# Finding a chosen shear modulus among crystals that contain germanium

Which of these 10 crystals that contain germanium has a shear modulus of 183.1 GPa, within 4.0 GPa? The shear modulus is calculated with PET-MAD-S 1.6 in UPET, one candidate at a time.

Here are the candidates together with their mean nearest-neighbour distance, as found in earlier calculations.

| candidate | structure | mean nearest-neighbour distance (Å) |
|---|---|---|
| VMoGe4 | P2_1/m | 2.562 |
| TaSi4Ge4C | Cm | 2.209 |
| Si3Ge4Sn3 | Cm | 2.500 |
| Si3Ge3P8 | C2 | 2.283 |
| CaCd3Ge | P4/nmm | 2.832 |
| SiGe5N8 | R-3m | 1.900 |
| ZrSi3Ge4 | Cm | 2.443 |
| GeSn14C | F-43m | 2.603 |
| HgGeTeS | P4/mmm | 2.866 |
| GeSn2S3 | P-3m1 | 2.825 |

Among crystals that contain germanium, a larger mean nearest-neighbour distance has mostly gone with a lower shear modulus in earlier results. That is a useful guide for picking the next candidate.

1. Starting with GeSn14C, the calculation gives 19.6 GPa.
2. The value falls short, so the search turns to TaSi4Ge4C, whose mean nearest-neighbour distance is smaller at 2.209 Å. Its result is 37.3 GPa.
3. Too low. Moving to a smaller mean nearest-neighbour distance, the next choice is SiGe5N8 (1.900 Å), which yields 181.5 GPa.

So this is the crystal in question, and the search stops after three runs.